## Searching films that contain arsenic for a wanted ionisation energy

We search 13 films that contain arsenic for an ionisation energy of 4.971 eV, allowing 0.060 eV either way. One candidate at a time, the ionisation energy is calculated with PBEsol in GPAW. Earlier calculations provide the mean nearest-neighbour distance of every candidate, as listed here.

```
candidate        crystal structure    film  mean nearest-neighbour distance (Å)
InAs(110)              zinc blende   6.4 Å                                2.627
Al5As2P3(100)                 Imm2   7.9 Å                                2.361
Cd2AsBr(11-20)                P3m1   8.9 Å                                2.582
GaInAs2(11-20)                P3m1   4.1 Å                                2.459
Al6SbAs2P3(100)                 C2  12.0 Å                                2.399
BaGa2As2(010)               P2_1/c   4.9 Å                                2.559
Ca3In2As4(001)                Pnnm   8.7 Å                                2.727
GaInBAs3(11-20)               P3m1   3.9 Å                                2.242
AlGaInAs3(010)                  Cm   4.1 Å                                2.443
AlGa4As5(100)                 Imm2   6.0 Å                                2.455
YAsO4(110)                I4_1/amd  10.0 Å                                1.804
AlIn2As3(100)                I-4m2   6.3 Å                                2.549
MgGeAs2(110)                 I-42d   8.4 Å                                2.447
```

When choosing among films that contain arsenic, it helps that a larger mean nearest-neighbour distance has mostly gone with a lower ionisation energy in earlier results for such crystals. We let this guide the search.

1. We begin with GaInAs2(11-20), which gives 5.444 eV.
2. We are too high, which points to a crystal with a larger mean nearest-neighbour distance. With 2.559 Å, BaGa2As2(010) fits, and it gives 3.494 eV.
3. The value lies below the target, so we turn to AlIn2As3(100), whose mean nearest-neighbour distance of 2.549 Å is smaller. It comes out at 5.008 eV.

This is the crystal that meets the target, found after three runs.